The aim is a band gap of 6.516 eV, within 0.100 eV, among 10 crystals of space group R3 that contain oxygen. Each candidate gets its own GLLB-SC calculation in GPAW. Before these calculations, all crystal structures had been relaxed with PBE.

Candidates and their known mean atomic mass:

| candidate | mean atomic mass (u) |
|---|---|
| Sc3GaO6 | 30 |
| Li2TaVO6 | 34 |
| NaLiTaNbO6 | 40 |
| ScAlGa2O6 | 31 |
| Ga2InBiO6 | 56 |
| Na2TaNbO6 | 42 |
| Li2TaAsO6 | 37 |
| ZnCdSn2O6 | 51 |
| AlGa3O6 | 33 |
| MgCdSiGeO6 | 33 |

Within crystals of space group R3 that contain oxygen, earlier results mostly pair a higher mean atomic mass with a smaller band gap. The selection follows this. The search starts with NaLiTaNbO6, whose band gap comes out at 5.634 eV. Too low. Next is Li2TaVO6, which has a lower mean atomic mass (34 u), giving 3.891 eV. So the rule of thumb fails for Li2TaVO6, whose result moved away from the target. Other factors besides mean atomic mass are at work, and the search continues. With the value too low, Sc3GaO6 comes next for its lower mean atomic mass of 30 u, and it gives 7.350 eV. The linear estimate from the last two results is a mean atomic mass of about 31 u. Of the crystals left, ScAlGa2O6, at 31 u, is nearest, and it gives 6.459 eV. Found it. This crystal meets the tolerance after four runs.